For AlAgTe2 (Amm2), the aim is a lattice parameter a of 3.906 Å, within 0.002 Å. The question is what pressure gets there, and PBE+D3(BJ) calculations in the unnamed plane-wave code answer it. Not every setting is open to calculation. Runs can be carried out at 0, 0.5, 1 and 2 GPa only.

A first calculation is made at 0.5 GPa. It returns 3.899 Å. The result so far is too low, and physics points the way: pressure usually shortens the lattice parameters. Moving accordingly to 0 GPa gives 3.907 Å. This lands close enough to the target of 3.906 Å, and the search stops there.